**Selecting from crystals that contain oxygen by volume per atom**

Which of 12 crystals that contain oxygen has a volume per atom of 12.732 Å³? A deviation of up to 0.200 Å³ is accepted. The volume per atom is computed with MACE-MPA-0 in MACE, for one crystal after another.

The following table lists the mean atomic mass of the candidates, which is already known.

| candidate | structure | mean atomic mass (u) |
|---|---|---|
| Ba2YNbO6 | Fm-3m | 55.25 |
| MgCrO4 | Cmcm | 23.38 |
| KAlRu2O6 | Imm2 | 36.42 |
| Sr4Nb2O9 | P-3m1 | 45.35 |
| CaZr2PbO6 | R3m | 52.57 |
| Ba2NbGaO6 | P4/mmm | 53.33 |
| Ti6NO2 | P-31m | 37.02 |
| ZnIn2GeO6 | I4/m | 46.36 |
| Mg4SiSnO8 | I-4 | 26.57 |
| Mg4Zn3O7 | R-3m | 28.95 |
| Li2NbBiO6 | Amm2 | 41.18 |
| TiO2 | rutile | 26.62 |

The choice of candidates is guided by earlier results for crystals that contain oxygen. In these, the volume per atom is mostly larger when the mean atomic mass is higher.

The search begins with Sr4Nb2O9, which gives a volume per atom of 16.004 Å³. The result lies above the target. The search moves to a lower mean atomic mass. The next candidate is Mg4SiSnO8, with 26.57 u. It yields 12.923 Å³. Its result matches the target of 12.732 Å³ within the tolerance. This crystal is the one sought.